### How to find the pressure that gives Tl6SiGeF14 (Cmmm) a wanted band gap

We want to find the pressure at which Tl6SiGeF14 (Cmmm) has a band gap of 3.436 eV, allowing 0.008 eV either way. Each run is a calculation with PBE in Quantum ESPRESSO. The geometry of each crystal comes from an earlier relaxation with r2SCAN, a separate method. Runs are available at 0, 1.5, 3, 4.5 and 6 GPa and at no other settings.

The first run, at 0 GPa, gives 3.550 eV. The value from the first run, made at the end of the range, is too high. The remaining settings all lie on one side, so 1.5 GPa comes next. It yields 3.509 eV. A linear estimate from the last two runs points to about 4.2 GPa. The nearest setting available is 4.5 GPa, and there the result is 3.433 eV. We are now close enough to the target of 3.436 eV, and the search is complete after three runs.